The aim was to find the biaxial strain in the (0001) plane at which LaCuO2 (R-3m) attained a density of 5.616 g/cm³ within 0.020 g/cm³. Calculations were performed with PBEsol+U in VASP. Only the settings -2.4, -1.2, 0, +1.2 and +2.4 % were available for the calculations.

The first run, at 0 %, gave 5.528 g/cm³. Because stretching a crystal usually lowers its density and the last result was too low, the search proceeded to -1.2 %. This run gave 5.611 g/cm³. This value fell within the tolerance, so the search was concluded after two runs.